The goal is a uniaxial stress of 1.781 GPa for Li3NbCu4O8 (C2/m), with a tolerance of 0.400 GPa, and the setting we vary is the strain along [001] under uniaxial stress. Each run is a MACE-MPA-0 calculation in MACE. We can only run the calculation at a fixed set of settings, namely -2.4, -1.2, +1.2 and +2.4 %.

Starting at -1.2 %, the result is -1.879 GPa.

The current value is too low. It is known that more stretching needs more tensile stress. Following that, the next setting is +1.2 %, with a result of 1.682 GPa. That meets the target: at +1.2 % we get 1.682 GPa, after two runs in total.